The question was at which biaxial strain in the (0001) plane Si2GeSn (P3m1) would have a mean nearest-neighbour distance of 2.485 Å, to within 0.003 Å. Calculations with PBE in VASP were used to answer it. The only settings at which runs could be carried out were -3, -1.5, 0, +1.5 and +3 %.

The first setting tried was +1.5 %, and the result was 2.500 Å. At this point the value was too high. From physics, stretching a crystal usually moves its atoms apart. Following this, −1.5 % was run next and gave 2.468 Å. A linear estimate from the last two runs put the target at about +0.1 %. The closest setting available was 0 %, and the run there gave 2.484 Å. Since this lay within the tolerance, no further runs were needed, and three runs had been made in total.